We look among 12 crystals of three elements for one whose minimum direct gap is 0.7 eV, to within 0.1 eV. Each candidate is calculated separately with PBEsol+D3(BJ) in VASP 6.6.1.

Here is the mean nearest-neighbour distance of each candidate, known from earlier calculations:

| candidate | mean nearest-neighbour distance (Å) |
|---|---|
| NaHS (R3m) | 1.74 |
| SrSnO3 (Imma) | 2.13 |
| SrSnO3 (I4/mcm) | 2.15 |
| AlGa2As3 (P6_3mc) | 2.43 |
| NaAlH4 (I4_1/a) | 1.75 |
| ZnCd3Te4 (P-43m) | 2.67 |
| ZnCd3Se4 (P-43m) | 2.50 |
| Zn5TeSe4 (I-4m2) | 2.44 |
| NaHS (P2_1/m) | 1.75 |
| ZnCd3S4 (P-43m) | 2.38 |
| In2SeS (R3m) | 2.57 |
| SiGeO4 (I4_1md) | 1.79 |

For crystals of three elements, earlier results point one way: a larger mean nearest-neighbour distance mostly comes with a smaller minimum direct gap. The choice of candidate follows this.

NaHS (P2_1/m) first. Its minimum direct gap is 3.3 eV.

Too high, so we go to a larger mean nearest-neighbour distance: Zn5TeSe4 (2.44 Å), which gives 1.1 eV.

A straight line through the last two results puts the target at a mean nearest-neighbour distance of about 2.57 Å. Of the candidates left, In2SeS comes nearest, at 2.57 Å, and gives 0.5 eV.

The last two results, on a straight line, point to a mean nearest-neighbour distance of about 2.53 Å. ZnCd3Se4 is closest with 2.50 Å and gives 0.7 eV.

So this is the crystal we were looking for.